Nb2VSi5Ge (I4mm): setting the lattice parameter c by pressure

The question is which pressure brings the lattice parameter c of Nb2VSi5Ge (I4mm) to 24.24 Å, within 0.02 Å. Calculations with LDA in VASP 6.6.1 answer it. Runs are possible only at 0, 3, 6 and 9 GPa.

Run one is at 0 GPa. It gives 24.30 Å.

The value so far is too high. It is known that pressure usually shortens the lattice parameters. This points to 6 GPa. The run there gave 24.10 Å.

A straight line through the last two results points to roughly 1.8 GPa. The next run uses 3 GPa, the nearest setting. It yields 24.19 Å.

The search finds no suitable setting. 0 GPa and 3 GPa are adjacent, and 24.24 Å lies between their results. Both miss the tolerance. The best of the two is 3 GPa, at 24.19 Å. A linear estimate places the target at about 1.6 GPa.